In this exercise, the biaxial strain in the (11-20) plane is varied until the mean nearest-neighbour distance of Fe2Ni (CdI2 type) lies within 0.01 Å of 2.35 Å. The mean nearest-neighbour distance is calculated with PBEsol in SIESTA 5.4.2. Keep in mind that calculations are possible at -3, -2, -1 and 0 % only.

We start at 0 % and obtain 2.42 Å. So far the result is too high, and it is known that stretching a crystal usually moves its atoms apart. The search therefore continues with −1 % and obtains 2.40 Å. Drawing a straight line through the last two results gives an estimate of about −3.5 %. We run at −3 %, the nearest available setting, and get 2.35 Å. With this, the result is within the tolerance and we stop after three runs.